The question was which of 12 crystals that contain boron had an electronic permittivity of 5.1, within 0.2. The electronic permittivity was calculated with PBEsol in the unnamed plane-wave code, one candidate at a time. Previous calculations supplied the minimum direct gap of all candidates, which are set out in the following table.

```
candidate,minimum direct gap (eV)
LiAgB2Se4 (I-4),2.0
BN (wurtzite),8.2
LiBS2 (I-42d),2.2
Ga2BP3 (Cmc2_1),1.4
BAs (zinc blende),3.3
CuBS2 (I-42d),1.6
Al2GaB2N5 (R3m),3.5
LiPbBO4 (I-4),1.7
AgBSe2 (I-42d),1.6
Ba3BPO3 (P6_3/mmc),1.7
AuBS2 (I-42d),1.6
NbBO4 (I4_1/amd),2.8
```

In choosing among the candidates, use was made of earlier results for crystals that contain boron: those with a larger minimum direct gap had mostly shown a lower electronic permittivity.

The first candidate was Ga2BP3, whose electronic permittivity came out at 11.0. Too high a value led to BN, whose minimum direct gap of 8.2 eV was larger. The calculation gave 4.6. This was too low, so a crystal with a smaller minimum direct gap was taken next: Al2GaB2N5, whose minimum direct gap was 3.5 eV. It gave 5.1. This crystal was therefore the one sought, and the search ended after three runs.